Screening of crystals of two elements for a target mean nearest-neighbour distance

Among 9 crystals of two elements, the aim was to find one with a mean nearest-neighbour distance of 2.6181 Å within 0.0100 Å. The mean nearest-neighbour distance was calculated for one candidate at a time with PET-OMat-S in UPET 0.3.1.

The search was guided by the known mean atomic mass of each candidate, given in the table below.

```
candidate            mean atomic mass (u)
Al2Pt (I4/mmm)                       83.0
Mn7Co (Im-3m)                        55.4
TaGe2 (I4/mmm)                      108.7
PtSb (NiAs type)                    158.4
MgAg2 (cubic Laves)                  80.0
NbV2 (P-3m1)                         64.9
Si3Ge5 (R3m)                         55.9
Ge3Sn (R3m)                          84.1
Ge3C (C2/m)                          57.5
```

Earlier results for crystals of two elements had shown a tendency for those with a higher mean atomic mass to have a larger mean nearest-neighbour distance as well, and the search made use of this.

The initial candidate, Ge3C, gave a mean nearest-neighbour distance of 1.9485 Å.

The value was below the target. A crystal with a higher mean atomic mass, TaGe2 at 108.7 u, was calculated next and yielded 2.7721 Å.

The value was above the target. A crystal with a lower mean atomic mass, Ge3Sn at 84.1 u, was calculated next and yielded 2.5487 Å.

No further candidate was calculated. Taken together, the results and the search rule indicated mean atomic mass between 84.1 u and 108.7 u for the wanted crystal, yet no untried candidate had a value there. Of all the results, that of Ge3Sn came closest, with 2.5487 Å.